## Finding the share of P replaced by As at which CaAgP (P-62m) reaches a target volume per atom

This section determines which share of P replaced by As brings the volume per atom of CaAgP (P-62m) to 19.936 Å³ within 0.070 Å³, using r2SCAN in the unnamed code. Calculations are available only at 0, 33.3, 66.7 and 100 %.

The first run, at 33.3 %, gives 20.392 Å³. A value above the target after one run leaves the direction open, so the next run is placed at 100 %. The result is 21.375 Å³. A straight line through the previous two results crosses the target at about 2 %. Taking the nearest available setting, 0 %, yields 19.898 Å³. This lies within the tolerance, and the search ends after three runs.